Problem: for HfTiO4 (Pmmm), which strain along [010] under uniaxial stress brings the transverse strain to 0.229 % within 0.020 %? Each trial is an rSCAN calculation in VASP 6.6.1. Runs are possible only at -1.5, -0.75, +0.75 and +1.5 %.

A first run at +0.75 % yields -0.098 %. Because a crystal that is stretched in one direction usually shrinks across it, a result that is too low calls for -1.5 % next. It gives 0.227 %. This matches 0.229 % within the tolerance, which ends the search.